Among 9 crystals of two elements, I wanted to find one with a volume per atom of 13.62 Å³, allowing 0.60 Å³. Rather than calculating all of them, I computed the volume per atom with BLYP+D3(BJ) in VASP 6.6.1 for one candidate after another. For each candidate the mean atomic mass is already known. It is listed in the following table.

```
candidate          mean atomic mass (u)
MgB (CsCl type)                      18
PbSe (CsCl type)                    143
Al2O3 (Amm2)                         20
WSi2 (I4/mmm)                        80
NiO (rock salt)                      37
ZrB (rock salt)                      51
KBr (rock salt)                      60
TiSi2 (Fddd)                         35
GaN (zinc blende)                    42
```

To choose among the candidates, I rely on a trend seen in earlier results for crystals of two elements: where the mean atomic mass is higher, the volume per atom is mostly larger as well.

The first candidate is Al2O3, with a volume per atom of 10.27 Å³.

This is too low, so I turned to a crystal with a higher mean atomic mass: TiSi2, whose mean atomic mass is 35 u. It gives 13.46 Å³.

That matches the target of 13.62 Å³, and the search among the crystals is complete.